Search for a chosen formation energy among crystals that contain scandium

The search looks among 9 crystals that contain scandium for one with a formation energy of −1.083 eV/atom, within 0.070 eV/atom. Each candidate is calculated in turn with revPBE in VASP 6.6.1.

The following table shows the mean nearest-neighbour distance for each candidate, taken from earlier calculations.

\begin{tabular}{lrr}
\hline
candidate & structure & mean nearest-neighbour distance (Å) \\
\hline
YSc2InN4 & I4/mmm & 2.34 \\
ScBiN2 & C2/m & 2.29 \\
YSc2GaN4 & I4/mmm & 2.21 \\
ScGaO3 & R32 & 2.03 \\
YScN2 & C2/m & 2.31 \\
YSc2AlN4 & I4/mmm & 2.16 \\
ScGaN2 & C2/m & 2.16 \\
YScGa2O6 & R3 & 2.04 \\
ScAlN2 & C2/m & 2.12 \\
\hline
\end{tabular}

For crystals that contain scandium, earlier results link a larger mean nearest-neighbour distance with a higher formation energy in most cases. The choice of the next candidate followed this rule. The search begins with YSc2AlN4, which gives −1.376 eV/atom. The result is below the target. So the next candidate has a larger mean nearest-neighbour distance: YSc2GaN4, at 2.21 Å. It gives −1.139 eV/atom. This crystal is therefore the one sought.